### Pressure needed for a given density in BiSb3Te4Se2 (Imm2)

The question here is at which pressure the density of BiSb3Te4Se2 (Imm2) reaches 6.81 g/cm³, within 0.01 g/cm³. It is answered with PET-MAD-S 1.6 calculations in UPET. Calculations for this entry are available only at 0, 0.5, 1 and 1.5 GPa.

The opening run is made at 0 GPa and comes out at 6.71 g/cm³. The value so far is too low, and since pressure raises the density, the next setting to try is 1 GPa, which gives 6.89 g/cm³. A straight line through the last two runs reaches the target at about 0.56 GPa. The nearest available setting is 0.5 GPa, which gives 6.81 g/cm³. With this the result falls inside the tolerance, so no further runs are needed.